# Looking through films that contain magnesium for a suitable electron affinity

The question here is which of 9 films that contain magnesium has an electron affinity of 2.45 eV, within 0.03 eV. The electron affinity is calculated one candidate at a time with PBE+D3 in CP2K. Before these calculations, the crystal structures were relaxed with PBE, which is another method.

From previous calculations, the band gap is known for all of the candidates. These values are collected in the table.

```
candidate       crystal structure    film  band gap (eV)
MgZnO2(100)                Pmn2_1   6.6 Å           2.15
MgTe(10-10)              wurtzite  16.0 Å           2.28
Mg5CdO6(100)                 C2/m  13.9 Å           1.02
Mg2PBr(11-20)                 R3m  12.7 Å           0.90
MgCdSe2(11-20)               P3m1   8.6 Å           2.10
MgSnO2(100)                P4/nmm   6.2 Å           1.80
MgZn3O4(11-20)               P3m1   8.2 Å           1.65
LiMgH3(11-20)                 R3c   7.4 Å           3.09
Mg3Zn2O5(100)                C2/m   8.7 Å           0.00
```

Among films that contain magnesium, the electron affinity has mostly been found to decrease as the band gap becomes larger in earlier results, so this helped decide which candidate to try next. For the first candidate, Mg3Zn2O5(100), the calculated electron affinity is 4.10 eV. The result lies above the target, so MgTe(10-10) is tried next, as its band gap is larger (2.28 eV). It gives 3.70 eV. Since the result is above the target, a crystal with a larger band gap is chosen next. This is LiMgH3(11-20), whose band gap is 3.09 eV, and it gives 2.46 eV. Since this lies within the tolerance, this crystal is the one being searched for.